We look for a crystal with a mean nearest-neighbour distance of 2.83 Å, give or take 0.04 Å, among 10 crystals of three elements. The mean nearest-neighbour distance is computed for one candidate after another, with PBE in VASP.

For every candidate, the mean atomic mass is known in advance. Here they are:

| candidate | structure | mean atomic mass (u) |
|---|---|---|
| SiPbO4 | I4_1md | 50 |
| ZrGe3O8 | Pm | 36 |
| Zn3Al2O6 | R3m | 31 |
| Pb5Te3Se2 | R3m | 158 |
| ZnIn2O4 | spinel | 51 |
| WMoN2 | Pnnm | 77 |
| TiNb2N3 | I4/mmm | 46 |
| MnCdS2 | R-3m | 58 |
| Ge5SnN8 | R-3m | 42 |
| AuPtSn8 | C222 | 134 |

Past results for crystals of three elements point the way: a higher mean atomic mass has mostly come with a larger mean nearest-neighbour distance, and the choice follows from that. We start with ZrGe3O8, which gives a mean nearest-neighbour distance of 1.82 Å. Too low a value calls for a higher mean atomic mass. The candidate AuPtSn8, with 134 u, is calculated next and gives 2.84 Å. That matches the target of 2.83 Å, and the search ends after two runs.